Determining the biaxial strain in the (001) plane that yields a target mean nearest-neighbour distance in ZrHfN2 (P4/mmm)

Calculations with PET-MAD-S 1.6 in UPET are used to find the biaxial strain in the (001) plane at which the mean nearest-neighbour distance of ZrHfN2 (P4/mmm) matches 2.2590 Å, with a tolerance of 0.0030 Å. Runs were possible at -3, -2, -1 and 0 % only, and the discussion below is confined to these settings.

Beginning at 0 %, the first run returns 2.2819 Å. At −2 %, the calculation gives 2.2363 Å. This setting was selected because the preceding value was too high and because stretching a crystal usually moves its atoms apart.

A straight line through the last two results reaches the target at about −1.0 %. The nearest available setting is −1 %, which gives 2.2591 Å. The deviation from the target is within the tolerance. The search is accordingly complete after three runs.

The table that follows records each run in turn, from the first to the last.

```
strain (%)  mean nearest-neighbour distance (Å)
0                                        2.2819
−2                                       2.2363
−1                                       2.2591
```